**Crystals of space group P6_3/mmc: screening by band gap**

Candidates are 8 crystals of space group P6_3/mmc. Want band gap at 1.7 eV, within 0.1 eV. PBE0 in PySCF, one at a time. Geometry came from an earlier relaxation with PBE+D3(BJ), not with the method used here.

Mean atomic mass is already known for every candidate. Listed below.

\begin{tabular}{lr}
\hline
candidate & mean atomic mass (u) \\
\hline
CuBr & 71.7 \\
InS & 73.4 \\
WSe2 & 113.9 \\
MoS2 & 53.4 \\
WS2 & 82.7 \\
MoSe2 & 84.6 \\
InTe & 121.2 \\
InSe & 96.9 \\
\hline
\end{tabular}

Among crystals of space group P6_3/mmc, earlier results link a higher mean atomic mass to a smaller band gap in most cases. The choice follows this.

Began with MoSe2, which gives 1.9 eV. Over target, so higher mean atomic mass next. Candidate InSe, mean atomic mass 96.9 u. Result: 1.7 eV. This is the crystal we were looking for. The search ends.